Exercise: at which biaxial strain in the (001) plane does the band gap of BiFeO3 (P4mm) reach 0.770 eV, within 0.004 eV? We answer this with calculations using vdW-DF in SIESTA 5.4.2. The crystal structures were relaxed beforehand with rev-vdW-DF2. The allowed settings are -1.6, -0.8, 0, +0.8 and +1.6 %. We cannot run a calculation at any other setting.

The first run is at 0 %. It gives 0.683 eV. We are too low, but one run cannot show the way. The next run is at -1.6 %. It gives 0.525 eV.

The last two runs define a straight line. On it, the target lies at roughly +0.88 %. The closest setting we can use is +0.8 %, which gives 0.760 eV. We moved in the right direction but fell short. We go on to +1.6 %. The result is 0.769 eV. This meets the target of 0.770 eV within the tolerance. The search took four runs.